At which pressure does the mean nearest-neighbour distance of AlPd (CsCl type) come to 2.64 Å, within 0.01 Å? We determine this with r2SCAN in VASP 6.6.1. Only the settings 0, 5, 10 and 20 GPa are open to calculation.

The first run, at 10 GPa, gives 2.60 Å. The current result is too low. It is known that pressure usually brings the atoms closer together. The search accordingly steps to 5 GPa, where the value becomes 2.62 Å. The last two runs, joined by a straight line, point to about 0.0 GPa. At 0 GPa, the nearest available setting, the result is 2.64 Å. This is close enough to the target of 2.64 Å, which ends the search after three runs.

All runs discussed above appear below, listed in the order in which they ran.

```
pressure (GPa)  mean nearest-neighbour distance (Å)
10                                             2.60
5                                              2.62
0                                              2.64
```